To find which of 12 crystals of space group Imma has a volume per atom of 31.61 Å³ within 0.50 Å³, candidates are calculated one at a time with PET-MAD-S 1.6 in UPET 0.3.1. The candidates and their known mean atomic mass are as follows:

| candidate | mean atomic mass (u) |
|---|---|
| PdMoS4 | 55.10 |
| ZrPtS4 | 69.09 |
| SnSeS | 76.58 |
| SrHfO3 | 62.82 |
| CoSbO4 | 40.78 |
| Mg2ZrO4 | 29.12 |
| MgZnPt | 94.92 |
| ZnCdSnO4 | 51.50 |
| SrTiO3 | 36.70 |
| AlCu | 45.26 |
| AlCuAg | 66.13 |
| KHg2 | 146.76 |

The choice is guided by a trend seen in earlier results for crystals of space group Imma: those with a higher mean atomic mass mostly show a larger volume per atom.

The first candidate is PdMoS4, with a volume per atom of 19.23 Å³. The value falls short of the target. Next is MgZnPt, which has a higher mean atomic mass (94.92 u), and it gives 16.06 Å³. The result for MgZnPt moved away from the target, against the rule of thumb, so the mean atomic mass is not all that counts. The search continues. To bring the value up, a crystal with a higher mean atomic mass is chosen: KHg2, at 146.76 u. It gives 31.69 Å³. That matches the target of 31.61 Å³, and the search stops with this crystal.